**Target density of ZrHfO4 (P-4m2): scan in strain along [001] under uniaxial stress**

At which strain along [001] under uniaxial stress does ZrHfO4 (P-4m2) reach a density of 8.003 g/cm³, within 0.010 g/cm³? This is determined by calculations with PBE in VASP 6.6.1. Runs exist for -1.6, -0.8, 0, +0.8 and +1.6 % only. Other settings are not covered.

The first run, at 0 %, gives 8.113 g/cm³. +0.8 % is chosen next. The value so far is too high, and stretching a crystal usually lowers its density. The run with +0.8 % gives 8.060 g/cm³. From the last two points, a straight line predicts the target at about +1.66 %. Running at +1.6 %, the nearest available value, gives 8.008 g/cm³. The result matches 8.003 g/cm³ within the tolerance. The search ends after three runs.